**A target band gap among crystals that contain magnesium**

This part of the data set looks for a crystal among 14 crystals that contain magnesium whose band gap is 1.922 eV, to within 0.100 eV. Candidates are calculated one after the other with r2SCAN in GPAW.

The following table lists the candidates together with their mean nearest-neighbour distance, which earlier calculations had already provided.

```
candidate       structure  mean nearest-neighbour distance (Å)
MgZn2Se2S            P3m1                               2.6099
MgZn2Se3            P-3m1                               2.6739
MgH4Cl2O2            C2/m                               1.3703
KMgSb              P4/nmm                               3.1536
Mg3HgSe2S2             Cm                               2.5143
Mg3ZnO4            P4/mmm                               2.1033
MgCdW2O8               P2                               1.8842
Mg2Zn4Se3S3          P3m1                               2.4017
MgAl2                Cmmm                               2.8984
Mg3Sb2P4            P-43m                               2.6379
LiMgH2             P4/mmm                               2.0362
MgHgPb2As4            I-4                               2.6526
MgHgGePbAs4           I-4                               2.5292
MgCuSn       half-Heusler                               2.6766
```

In earlier results for crystals that contain magnesium, a smaller band gap mostly appears together with a larger mean nearest-neighbour distance, and the search used this relation to decide which candidates to calculate.

The first candidate is MgAl2, which gives 0.000 eV.

That result is too low, so the next candidate is a crystal with a smaller mean nearest-neighbour distance: Mg2Zn4Se3S3, whose mean nearest-neighbour distance is 2.4017 Å. It gives 2.276 eV.

The last two results, joined by a straight line, point to a mean nearest-neighbour distance of about 2.4790 Å. Since Mg3HgSe2S2 comes nearest among those left, with 2.5143 Å, it is calculated next and gives 1.817 eV.

For this search, the expected mean nearest-neighbour distance lay between 2.4017 Å and 2.5143 Å, as indicated by the results so far and by the rule used to choose candidates. Since no untried candidate has a mean nearest-neighbour distance in that window, the search was ended there. The closest value came from Mg3HgSe2S2, at 1.817 eV.